### Finding the biaxial strain in the (001) plane that gives SiGe4Sn (Imm2) a chosen mean nearest-neighbour distance

At which biaxial strain in the (001) plane does the mean nearest-neighbour distance of SiGe4Sn (Imm2) reach 2.5221 Å, within 0.0020 Å? Calculations with GFN1-xTB in tblite 0.8.0 answer this. Calculations are available only at -2, -1, 0, +1 and +2 %.

The search starts at −2 %. This gives 2.4891 Å.

So far the value was too low. The search moved to 0 % because stretching a crystal usually moves its atoms apart. This run gave 2.5049 Å.

A linear estimate from the last two runs puts the target near +2.2 %. The closest setting is +2 %, which gives 2.5211 Å.

The result lies within the tolerance. No further runs were needed.